### Selecting from crystals of three elements by net spin moment per atom

The question is which of 11 crystals of three elements has a net spin moment per atom of 0.470 μB, within 0.040 μB. The net spin moment per atom is calculated for one candidate at a time with LAK in VASP. The underlying structures are those obtained from an earlier relaxation with PBE.

Values of the density of states near the Fermi level from earlier calculations are available for all candidates and are collected below.

| candidate | DOS within 0.2 eV of the Fermi level (states/eV per atom) |
|---|---|
| Sr2RuO4 (I4/mmm) | 0.2 |
| MnWO4 (Cmmm) | 0.2 |
| AlCo2Cu (P3m1) | 0.5 |
| VWO4 (I-4m2) | 0.4 |
| VCo3N (Pm-3m) | 0.5 |
| NiAg2O2 (R-3m) | 0.4 |
| CoCuPt (I4mm) | 0.5 |
| CoPdPt (I4mm) | 0.6 |
| CoNiCu (I4mm) | 0.7 |
| NiCuRh (P3m1) | 0.5 |
| Fe3Co3Pt2 (P-4m2) | 0.6 |

For crystals of three elements, the net spin moment per atom is mostly larger where the density of states near the Fermi level is higher, according to earlier results. This relation informs the selection. The search starts with CoNiCu, for which the calculation gives 0.857 μB. The result lies above the target. Moving to a lower density of states near the Fermi level, the next candidate is CoPdPt (0.6 states/eV per atom), which gives 0.886 μB. With CoPdPt, the search moved away from the target rather than toward it, in contradiction to the rule of thumb. Evidently more than the density of states near the Fermi level is involved. The search is carried on from here. To bring the result down, a candidate with a lower density of states near the Fermi level is needed. The next calculation is for AlCo2Cu, with a density of states near the Fermi level of 0.5 states/eV per atom, and gives 0.898 μB. Contrary to the rule of thumb, the calculation for AlCo2Cu moved the result away from the target. The density of states near the Fermi level is thus not all that matters, and further candidates are examined. Since the value exceeds the target, the next candidate should have a lower density of states near the Fermi level. The calculation for VWO4, whose density of states near the Fermi level is 0.4 states/eV per atom, gives 0.469 μB. This lies within the tolerance, and the crystal is accordingly the one being looked for.